We seek the share of Tl replaced by Zn at which LaTl (CsCl type) has a density of 7.8 g/cm³, to within 0.2 g/cm³, and determine it with PET-OMat-S calculations in UPET 0.3.1. For this question the available settings are 0, 33.3, 66.7 and 100 %, and the answer must be drawn from among them.

A first calculation at 66.7 % yields 7.3 g/cm³. The result falls short of the target. One run cannot show the direction, so we try 100 % as well and obtain 6.4 g/cm³. Drawing a straight line through the last two results, we expect the target at about 48 %. The closest setting we can use is 33.3 %. It gives 8.1 g/cm³. The search ends without a setting that meets the tolerance. The neighbouring settings 33.3 % and 66.7 % give results on either side of 7.8 g/cm³, and of these 33.3 % comes closest, with 8.1 g/cm³. Interpolating linearly between them places the target at about 46 %.